For Mo (bcc), we search for the pressure that gives a volume per atom of 15.16 Å³, within 0.03 Å³, using PBE as implemented in Quantum ESPRESSO 7.5. We compute this quantity only at 0, 3, 6, 9 and 12 GPa.

At 9 GPa, the calculation yields 15.31 Å³. Because pressure lowers the volume per atom and the present value is too high, we choose 12 GPa as the next setting. It gives 15.16 Å³. This result lies within the tolerance, and the search ends.